Thickness of a film with (010) faces as a control parameter for the work function of HfTiN (Cmmm)

The question addressed here is the thickness of a film with (010) faces needed for the work function of HfTiN (Cmmm) to reach 3.633 eV within 0.002 eV. It is answered by PBEsol calculations run in Quantum ESPRESSO 7.5. Calculations are available only at 3.7, 7.5, 11.2 and 14.9 Å.

A first calculation at 11.2 Å yields 3.639 eV. The result lies above the target. To find out which way to move, a second run is made at 7.5 Å, giving 3.647 eV. The last step went in the wrong direction, so the next run is made on the other side, at 14.9 Å. It gives 3.634 eV. The target of 3.633 eV is met at 14.9 Å, where the value is 3.634 eV. The search required three runs.

The table below lists all runs described above in the order in which they were carried out.

```
thickness (Å)  work function (eV)
11.2                        3.639
7.5                         3.647
14.9                        3.634
```